The biaxial strain in the (001) plane at which Al6As5P (Pm) reaches a target mean nearest-neighbour distance

We want to find the biaxial strain in the (001) plane at which the mean nearest-neighbour distance of Al6As5P (Pm) reaches 2.41 Å, within 0.01 Å. To answer this, we run calculations with PET-OMat-S in UPET. Our runs are limited to the settings -4.5, -3, -1.5 and 0 %.

At 0 %, our first run yields 2.45 Å.
So far the result is too high. We know that stretching a crystal usually moves its atoms apart. This points to -3 %, which yields 2.41 Å.
This meets the target of 2.41 Å within the tolerance, and the search finishes after two runs.